Which of 12 crystals of space group R3 has an elastic constant C12 of 57.8 GPa, within 4.0 GPa? To answer this, we calculated the elastic constant C12 of the candidates one at a time, with PBEsol in the unnamed plane-wave code. For each of the candidates, the formation energy is available from previous calculations, as shown below.

| candidate | formation energy (eV/atom) |
|---|---|
| SiBPN4 | -0.914 |
| ZrTiZn2O6 | -2.511 |
| Mg2TiGeSe6 | -0.799 |
| Na2TaNbO6 | -2.627 |
| Mg2SiSnO6 | -2.460 |
| Si13C | 0.049 |
| TaWMoN3 | -0.715 |
| Li4TaNbVBiO12 | -2.224 |
| Si13Ge | 0.002 |
| La2GaInO6 | -2.513 |
| Y2GaInO6 | -2.640 |
| Lu2AlGaO6 | -2.926 |

Among crystals of space group R3, a higher formation energy has generally gone together with a lower elastic constant C12 in earlier results, so the search was steered accordingly. The search opened with Lu2AlGaO6, which gave 152.7 GPa. Since the value lay above the target, the next candidate was Mg2TiGeSe6, which has a higher formation energy of -0.799 eV/atom, and its calculation returned 63.3 GPa. The last two results, joined by a straight line, suggest a formation energy of about -0.668 eV/atom. The nearest remaining candidate is TaWMoN3 (-0.715 eV/atom), for which we found 199.6 GPa. The value for TaWMoN3 went the wrong way, contrary to the rule we had assumed, so other influences besides the formation energy must play a part. We kept searching. With the value above the target, we moved to Si13C, whose formation energy of 0.049 eV/atom is higher, and found 57.5 GPa. The search therefore stopped with this crystal as the one being looked for.